The aim is to determine the biaxial strain in the (001) plane at which the minimum direct gap of NaLiIn4Ag2S8 (C2) reaches 2.169 eV to within 0.010 eV. The question is addressed through calculations with HSE06@PBE in GPAW 26.7.0. The crystal structures used in these calculations had previously been relaxed with PBEsol. Runs were possible at 0, +1.5, +3 and +4.5 % only, and the discussion below is confined to these settings.

The first calculation, at 0 %, gives 2.202 eV. The value obtained at the extreme setting used first is too high. This leaves only the settings on one side to be examined, beginning with +3 %, for which the calculation gives 2.072 eV. With the target bracketed by the runs at 0 % and +3 %, the next setting, +1.5 %, is taken from between them. It yields 2.176 eV. This meets the target: at +1.5 %, the value is 2.176 eV, after three runs in total. Between the runs, interpolation gives about +1.60 % as the setting at which the value would be exactly 2.169 eV.

For reference, the following table lists every run in the sequence in which it was performed.

| strain (%) | minimum direct gap (eV) |
|---|---|
| 0 | 2.202 |
| 3 | 2.072 |
| 1.5 | 2.176 |